The aim here is to find the pressure at which the volume per atom of ZnSe (zinc blende) reaches 22.2 Å³, within 0.1 Å³. This is done with calculations using MACE-MPA-0+D3(BJ) in MACE. No settings other than 0, 0.5, 1 and 2 GPa can be used in the calculations.

Starting at 0 GPa, the calculated value is 22.8 Å³.

Because pressure lowers the volume per atom, and the value at this point is too high, it makes sense to move to 1 GPa. This run gave 22.5 Å³.

A linear estimate from the last two runs gives about 2.00 GPa. The next run is therefore made at 2 GPa, the nearest available setting, and gives 22.2 Å³.

This meets the target of 22.2 Å³ within the tolerance, and the search ends.